This section searches for the biaxial strain in the (100) plane that gives MnFe2Ni3 (C2/m) a maximum atomic spin moment of 2.481 μB, within 0.005 μB, using PBEsol in the unnamed code. In this workflow the setting can take the values -1.5, -1, -0.5 and 0 % and nothing in between.

At 0 %, the first calculation gives 2.550 μB. With the first result too high and the first setting already at the edge of the range, there is only one direction left to search. Running −0.5 % next gives 2.515 μB. Drawing a straight line through the last two results, we expect the target near −0.99 %. We run the closest available setting, −1 %, and get 2.482 μB. This meets the target within the tolerance, and the search is complete after three runs.